# Finding a target density among crystals of space group Pm-3m that contain carbon

Which of 11 crystals of space group Pm-3m that contain carbon has a density of 8.658 g/cm³, within 0.300 g/cm³? This is answered by calculating the density of one candidate at a time, with PBE in GPAW 26.7.0.

The search uses the mean atomic mass of each candidate, already known and given in this table.

| candidate | mean atomic mass (u) |
|---|---|
| ZrTi3C4 | 35 |
| TiTa3C4 | 80 |
| Sc3AlC | 35 |
| SiGe3C4 | 37 |
| CaNi3C | 46 |
| Ta3NbC4 | 85 |
| Hf3NbC4 | 85 |
| Hf3TaC4 | 96 |
| HfTa3C4 | 96 |
| Sc3PbC | 71 |
| Hf4CN3 | 96 |

Within crystals of space group Pm-3m that contain carbon, previous results show a link between the two properties: a higher mean atomic mass mostly means a higher density. The next candidate is chosen with this in mind. First, Sc3PbC is calculated. Its density is 6.216 g/cm³. To bring the result up, the search picks a crystal with a higher mean atomic mass: Ta3NbC4 (85 u). It gives 12.648 g/cm³. A linear estimate from the last two results places the target near a mean atomic mass of 76 u. The closest remaining candidate is TiTa3C4, at 80 u. It gives 12.053 g/cm³. This search did not find a matching crystal in three runs. Its results, read together with the search rule, place the wanted mean atomic mass between 71 u and 80 u. No untried candidate has a mean atomic mass within those bounds. The closest value obtained was 6.216 g/cm³, for Sc3PbC.